# Setting the density of ReMoO5 (Cc) by variation of biaxial strain in the (100) plane

Task: find the biaxial strain in the (100) plane at which ReMoO5 (Cc) has a density of 6.86 g/cm³ (tolerance 0.02 g/cm³). Calculations are run with MACE-MPA-0 in MACE. The available settings are limited to -2, -1, 0, +1 and +2 %.

A first run at 0 % gives 7.06 g/cm³. Result so far: too high. It is known that stretching a crystal usually lowers its density. Accordingly, +1 % was run next and gave 6.96 g/cm³. The last two runs, joined by a straight line, put the target near +2.0 %. At +2 %, the nearest available setting, 6.87 g/cm³ is obtained. This falls within the tolerance, so no further settings were tried.